Among 10 point defects in crystals that contain sulfur, one is sought whose change in volume per atom equals 0.42 % within 0.10 %. Each candidate is calculated in turn with r2SCAN+D3(BJ) in the unnamed plane-wave code.

Earlier calculations give the distance to the site's neighbours of each candidate, as listed in the following table.

| candidate | crystal structure | defect | mean distance to neighbours (Å) |
|---|---|---|---|
| Cd3SeS2 | I-4m2 | Br-doped, cell of 30 atoms | 2.853 |
| Mo4TeSe4S3 | Pm | As-doped, cell of 24 atoms | 2.523 |
| ZrHf3Se3S5 | Cm | V-doped, cell of 24 atoms | 2.488 |
| ZrSn2SeS5 | P3m1 | Bi-doped, cell of 36 atoms | 3.022 |
| SiS2 | CdI2 type | 2.08% Se | 2.420 |
| ZrS2 | CdI2 type | As-doped, cell of 27 atoms | 2.688 |
| NbSeS | Pm | 25% Bi | 2.798 |
| PtTeS | P-3m1 | Bi-doped, cell of 24 atoms | 2.764 |
| ZnHg3Se2S2 | Pmm2 | Br-doped, cell of 32 atoms | 2.898 |
| Hf2SeS3 | P3m1 | Lu-doped, cell of 24 atoms | 2.629 |

For point defects in crystals that contain sulfur, earlier results show a general trend: where the distance to the site's neighbours is larger, the change in volume per atom is mostly larger. This trend guides the choice. The first calculation is made for Br-doped Cd3SeS2 and yields 1.90 %. Since the result is above the target, a crystal with a smaller distance to the site's neighbours is chosen next. This is NbSeS with 25% Bi, whose distance to the site's neighbours is 2.798 Å, and its result is 8.42 %. Contrary to the rule of thumb, NbSeS with 25% Bi gives a value further from the target. This shows that the distance to the site's neighbours does not decide the outcome alone, and the search goes on. Because the last result is too high, the search moves to a crystal with a smaller distance to the site's neighbours, namely SiS2 with 2.08% Se (2.420 Å). The result is 0.44 %. That result is within the tolerance, so this is the crystal that was sought.